**Strain along [110] under uniaxial stress and the volume per atom of Ge3Sn (P-4m2)**

At which strain along [110] under uniaxial stress does the volume per atom of Ge3Sn (P-4m2) reach 26.23 Å³, within 0.02 Å³? PBEsol calculations in SIESTA 5.4.2 answer this. The answer is limited to the computed settings, which are -1, 0, +1 and +2 %.

Starting at 0 %, the run gives 26.32 Å³. The last result is too high. As stretching a crystal usually gives it more volume, the next candidate is -1 %, whose run gives 26.22 Å³.

This satisfies the tolerance. No more settings are tried. The runs, interpolated, place exactly 26.23 Å³ near -0.90 %.